### The band gap of crystals that contain barium and a search for a chosen value

Among 9 crystals that contain barium, I searched for the one whose band gap is 2.883 eV, with a tolerance of 0.100 eV. I calculated the band gap for each candidate in turn using PBE in CP2K. For each candidate, the formation energy is known from earlier calculations, as shown in the following table.

\begin{tabular}{lrr}
\hline
candidate & structure & formation energy (eV/atom) \\
\hline
BaSrZrHfO6 & F-43m & -3.3521 \\
BaSc2HfO6 & R32 & -3.2083 \\
BaCaF4 & P4/mmm & -3.8415 \\
Ba3BiN & P6\_3/mmc & -0.8381 \\
Ba2TiRuO6 & Fm-3m & -2.4398 \\
BaAl2 & P4/nmm & -0.2640 \\
BaPbO3 & cubic perovskite & -1.6400 \\
BaZrSi2O7 & Imma & -2.6017 \\
BaSrHf6O12 & R3m & -2.8504 \\
\hline
\end{tabular}

My choice was guided by a trend in earlier results for crystals that contain barium: those with a higher formation energy mostly have a smaller band gap.

The first candidate I calculated was BaZrSi2O7, and its band gap came out as 2.089 eV. Since the result was below the target, I moved to a lower formation energy and tried BaSc2HfO6 (-3.2083 eV/atom), which gave 2.873 eV. This crystal matches the target of 2.883 eV within the tolerance, which ended my search.